## Ge6TeSe5 (C2/m): solving for the pressure at a wanted lattice parameter a

For Ge6TeSe5 (C2/m), I searched for the pressure that gives a lattice parameter a of 17.588 Å within 0.030 Å, using PET-OMat-S in UPET. There are no runs outside 0, 0.5, 1 and 2 GPa, so intermediate settings cannot be checked.

Starting at 0.5 GPa gives 17.709 Å. The value so far is too high. Since pressure usually shortens the lattice parameters, the next setting to try is 2 GPa, which gives 17.506 Å. A straight line through the last two runs hits the target at about 1.39 GPa. The nearest available setting is 1 GPa, which gives 17.633 Å. Between 1 GPa and 2 GPa there is no other available setting, and the target, 17.588 Å, lies between their results without either one being within the tolerance. 1 GPa comes closest with 17.633 Å. Interpolating linearly gives roughly 1.35 GPa for the target.

All runs described above, in the order they were made:

| pressure (GPa) | a (Å) |
|---|---|
| 0.5 | 17.709 |
| 2 | 17.506 |
| 1 | 17.633 |